Here the question is which of 8 crystals with the Heusler structure gives a Fermi velocity of 2.0 ×10⁵ m/s. A deviation of 0.1 ×10⁵ m/s is allowed. The Fermi velocity is calculated candidate by candidate, using PBE in PySCF. These calculations used fixed structures. They had been relaxed earlier with PBEsol.

Each candidate comes with a known mean atomic mass. The values are listed here.

| candidate | mean atomic mass (u) |
|---|---|
| TmInAg2 | 124.9 |
| TaNbSi2 | 82.5 |
| TbGaCd2 | 113.4 |
| Al2CoAu | 77.5 |
| Al2CoAg | 55.2 |
| Al2CoCu | 44.1 |
| FeCoPd2 | 81.9 |
| TbGaAg2 | 111.1 |

For crystals with the Heusler structure, earlier results link two properties. When the mean atomic mass is higher, the Fermi velocity is mostly lower. The search follows this trend. Start with Al2CoAu. The calculation gives 5.1 ×10⁵ m/s. That is too high. So the next crystal should have a higher mean atomic mass. The choice is TmInAg2, with a mean atomic mass of 124.9 u. It gives 1.0 ×10⁵ m/s. A straight line through the last two results puts the target at a mean atomic mass of about 113.3 u. Among the crystals left, TbGaCd2 comes nearest, at 113.4 u. It gives 2.1 ×10⁵ m/s. This is the crystal we were looking for.